To find out which share of In replaced by Pd brought the density of states near the Fermi level of In2Au (antifluorite) to 0.41 states/eV per atom (within 0.02 states/eV per atom), I did a series of calculations in VASP 6.6.1 with OFR2. The set of settings open to calculation was 0, 12.5, 50, 87.5 and 100 %, and nothing else.

Starting at 100 %, I got 1.76 states/eV per atom.
The result from the first run, made at an end setting, was too high. Because no setting existed past that end, the search could only continue in one direction, and 50 % gave 0.45 states/eV per atom.
The result had moved toward the target without reaching it, so I pushed on to 12.5 % and got 0.41 states/eV per atom.
That was within the tolerance of the target, so the search stopped there.